The strain along [111] under uniaxial stress is varied for HgTe (zinc blende). The aim is a mean nearest-neighbour distance of 2.8217 Å, with a tolerance of 0.0006 Å. The unnamed code computes each run with PBEsol. We can run the calculation at -1, 0, +1 and +2 %, and at no other setting.

A run at -1 % comes first. It returns 2.8125 Å. The value so far is too low. We know that stretching a crystal usually moves its atoms apart. The next setting is therefore +1 %. It gives 2.8220 Å. That lies within the tolerance. The search took two runs.